The question for Ga3AlN4 (P-43m) is at which biaxial strain in the (001) plane its minimum direct gap reaches 2.351 eV, within 0.010 eV. We answer it with PBEsol calculations in VASP. The settings available for runs are -2, -1, 0, +1 and +2 %, and only those.

At +2 %, the first result is 2.080 eV. Too low at the very first setting, which was already at the edge of the range. So the search can only continue on one side, and 0 % is the next stop. It returns 2.316 eV. Still short of the target after a step in the right direction, we continue to −1 %, which gives 2.348 eV. Close enough to the target of 2.351 eV, so we are done after three runs.

To keep things easy to follow, all runs so far are collected below in the order they were done.

| strain (%) | minimum direct gap (eV) |
|---|---|
| 2 | 2.080 |
| 0 | 2.316 |
| −1 | 2.348 |